Our target is a volume per atom of 16.712 Å³ for InPd5As (P4/mmm), with a tolerance of 0.030 Å³. The setting we vary is the biaxial strain in the (001) plane, and each run uses PBE in VASP 6.6.1. In this workflow the setting can take the values -1, 0, +1 and +2 % and nothing in between.

A first run at 0 % yields 16.608 Å³. The next run uses +2 %. It was chosen because the value so far is too low and because stretching a crystal usually gives it more volume. The result is 16.934 Å³. Fitting a straight line to the last two runs places the target at about +0.6 %. We take +1 %, the nearest available setting, which yields 16.772 Å³. At this point the search has run out of settings to try. The results for 0 % and +1 %, which sit next to each other, lie on either side of 16.712 Å³, but both fall outside the tolerance. We report +1 % as the closest, with 16.772 Å³, and note that linear interpolation would place the target near +0.6 %.